Which of 11 point defects in crystals that contain bismuth reaches a change in volume per atom of -4.54 %, within 0.20 %? To answer this, I computed the change in volume per atom of one candidate at a time with PBE+D3(BJ) in VASP 6.6.1. From earlier calculations, I compiled the distance to the site's neighbours of all candidates, as listed below.

```
candidate	crystal structure	defect	mean distance to neighbours (Å)
Bi2Te3	R-3m	7.14% Pb	3.20
Bi5Sb3	R3m	Pb-doped, cell of 32 atoms	3.11
Bi2Sb4Te9	P-3m1	11.1% As	2.92
BiSb3Te6	R3m	As-doped, cell of 30 atoms	2.77
BiSb3Te4S2	R3m	Se-doped, cell of 30 atoms	2.90
LaCuBi2Se5	P3m1	Cl-doped, cell of 36 atoms	2.87
Bi2Se3	Pnma	6.25% Cr	2.86
BiBr3	P-31m	8.33% Te	3.04
BiSbTeSe2	P2/m	25% P	2.71
BiSb3Te3Se3	R3m	Cl-doped, cell of 30 atoms	3.09
BiSbS2I2	Pmc2_1	Ge-doped, cell of 24 atoms	2.42
```

The choice of candidates was guided by earlier results for point defects in crystals that contain bismuth, in which a larger distance to the site's neighbours was mostly accompanied by a larger change in volume per atom.

The first candidate was Pb-doped Bi5Sb3, for which I obtained a change in volume per atom of -0.25 %. The result lies above the target, which calls for a smaller distance to the site's neighbours. I took BiSbTeSe2 with 25% P, at 2.71 Å, and its calculation gave -4.61 %. This crystal is therefore the one I was looking for.